Target: a Fermi velocity of 2.70 ×10⁵ m/s, within 0.20 ×10⁵ m/s. Candidates: 11 crystals with the zinc-blende structure. Method: PBEsol in FLEUR MaX-R8.1, one calculation at a time. Structures: relaxed first with r2SCAN, a separate method.

For each candidate the mean atomic mass is available in advance:

```
candidate  mean atomic mass (u)
CuO                        39.8
PdGe                       89.5
PtSb                      158.4
CuSe                       71.3
CoN                        36.5
MnN                        34.5
TiN                        30.9
NiN                        36.4
SnSb                      120.2
TaC                        96.5
CuS                        47.8
```

Among crystals with the zinc-blende structure, earlier results link the two properties. When the mean atomic mass is higher, the Fermi velocity is mostly higher. The choice follows this.

For PtSb, the first candidate, the calculation gives 7.98 ×10⁵ m/s.

Since the result is too high, the next candidate has a lower mean atomic mass. This is CuO, with 39.8 u. Its result: 2.81 ×10⁵ m/s.

This crystal matches the target 2.70 ×10⁵ m/s. The search stops after two runs.